Pressure and the lattice parameter c of AlIn3As3P (Pm)

The pressure is sought at which the lattice parameter c of AlIn3As3P (Pm) comes to 8.39 Å, to within 0.01 Å. Runs use MACE-MPA-0 with MACE 0.3.16. The entries for this crystal cover 0, 1.5, 3, 4.5 and 6 GPa and no other settings.

At 0 GPa, the starting point, the result is 8.50 Å.
The current result is too high, and pressure usually shortens the lattice parameters. The search therefore moves to 1.5 GPa. This gives 8.44 Å.
The last two results, joined by a straight line, point to about 2.7 GPa. At 3 GPa, the nearest setting, the result is 8.38 Å.
The result meets the target of 8.39 Å within the tolerance. The search is complete.